We are looking among 13 crystals that contain lithium for one with an elastic constant C11 of 182.9 GPa, give or take 6.0 GPa. Each candidate is calculated separately with SevenNet-l3i5 in SevenNet.

Earlier calculations give the mean nearest-neighbour distance of each candidate. The table below lists them.

```
candidate                  mean nearest-neighbour distance (Å)
LiNiBrO6 (P312)                                         1.8674
LiRePb2O6 (Fm-3m)                                       2.1124
LiSbTeSe (P3m1)                                         2.8870
Li2NbPO6 (R3)                                           1.8273
Li2NbBiS6 (R-3)                                         2.4947
LiPd (CsCl type)                                        2.6000
LiTlAg2 (I4/mmm)                                        2.9917
Sr3LiNbO6 (R-3c)                                        2.1808
LiEuO2 (R-3m)                                           1.9579
Li11Co2 (I-43m)                                         2.6863
LiTa2AuO6 (R3)                                          2.0249
Li2NbVS6 (R3)                                           2.3108
LiMgF3 (cubic perovskite)                               2.1162
```

The choice follows a trend seen for crystals that contain lithium. Earlier results show that a larger mean nearest-neighbour distance mostly comes with a lower elastic constant C11.

1. First up is LiSbTeSe, which gives 49.9 GPa.
2. The result falls short, so we pick LiRePb2O6, whose mean nearest-neighbour distance is smaller at 2.1124 Å. We get 94.4 GPa.
3. Too low. We move to a smaller mean nearest-neighbour distance and take Li2NbPO6, with 1.8273 Å, which gives 229.8 GPa.
4. A linear estimate through the last two points suggests a mean nearest-neighbour distance near 1.9261 Å. LiEuO2, with 1.9579 Å, is the nearest candidate left, and it gives 131.8 GPa.
5. Fit a straight line to the last two results and the target falls at a mean nearest-neighbour distance of roughly 1.8898 Å. We take LiNiBrO6, with 1.8674 Å, and get 180.9 GPa.

That matches the target 182.9 GPa within the tolerance, so this is the crystal we wanted.